Target for ZrTiPb2O6 (Pmm2): a mean nearest-neighbour distance of 2.0156 Å, within 0.0009 Å. I change the pressure and calculate each setting with PBEsol in Quantum ESPRESSO. Runs are possible at 0, 5, 10 and 15 GPa and at no other setting.

At 0 GPa the result is 2.0326 Å. The current value is too high, and pressure usually brings the atoms closer together. That points me to 5 GPa, which came out at 2.0281 Å. A straight line through the last two runs reaches the target at about 18.9 GPa. The nearest setting available is 15 GPa, which gives 2.0151 Å. That matches 2.0156 Å within tolerance. Done.

I list every run so far below, in the order in which it was made.

```
pressure (GPa)  mean nearest-neighbour distance (Å)
0                                            2.0326
5                                            2.0281
15                                           2.0151
```